Calculations with r2SCAN+D3(BJ) in VASP are used to find at which pressure the effective electron mass of PI3 (R-3) equals 0.30 mₑ, within 0.02 mₑ. Calculations are available only at 0, 2, 4 and 8 GPa.

The calculation at 0 GPa, the first in the series, gives 0.79 mₑ. At the first setting, which lies at the edge of the range, the value was too high. The search continues on the only side left, with 4 GPa, and the result is 0.41 mₑ. The last step went the right way but not far enough, so the next run is at 8 GPa, further on. It gives 0.30 mₑ. The result is within the tolerance, and with that the search is complete after three runs.